Using the unnamed code with PBEsol, we calculate the substitution energy of 10 boron-doped crystals that contain carbon, one at a time, looking for a value of 1.236 eV within 0.060 eV. Earlier calculations give the change in volume per atom of each candidate, as listed in the table below.

```
candidate	crystal structure	defect	change in volume (%)
Si3SnC4	P3m1	B-doped, −1.5% biaxial strain in the (0001) plane, cell of 32 atoms	0.9
V2AlC	P6_3/mmc	B-doped, cell of 32 atoms	0.6
Pt2Si3Sn2C3	P3m1	B-doped, cell of 40 atoms	0.3
SiGe6C	P3m1	B-doped, cell of 32 atoms	-3.7
Ta6C2N	P312	B-doped, cell of 27 atoms	0.7
CrMoCN	P-6m2	B-doped, cell of 32 atoms	0.6
Ta4NbC4	I4/m	B-doped, cell of 36 atoms	0.5
Nb6AlSiC4	P-6m2	B-doped, cell of 48 atoms	0.3
WMoSi4C6	P3m1	B-doped, cell of 48 atoms	-1.3
Ti4C3N	R-3m	B-doped, cell of 32 atoms	1.0
```

Among boron-doped crystals that contain carbon, a larger change in volume per atom has mostly gone with a higher substitution energy in earlier results. This helps us decide which candidate to try.

We start with B-doped Nb6AlSiC4. Its substitution energy is calculated to be -0.006 eV.

To bring the value up, we pick a crystal with a larger change in volume per atom: B-doped Ti4C3N, at 1.0 %. This gives 2.924 eV.

This is too high, so the next candidate should have a smaller change in volume per atom: B-doped Ta4NbC4, with 0.5 %. It gives 0.313 eV.

A linear estimate from the last two results suggests a change in volume per atom of about 0.7 %. Among those left, B-doped Ta6C2N is nearest, with 0.7 %. Its result is 0.783 eV.

The value lies below the target, and the next choice is therefore B-doped Si3SnC4, with a larger change in volume per atom of 0.9 %. Its result is 1.622 eV.

After five runs, the search stops without a match. Judging by the results so far and the rule that guided the search, the crystal we want should have a change in volume per atom between 0.7 % and 0.9 %, but none of the untried candidates falls in that range. The closest result was that of B-doped Si3SnC4, at 1.622 eV.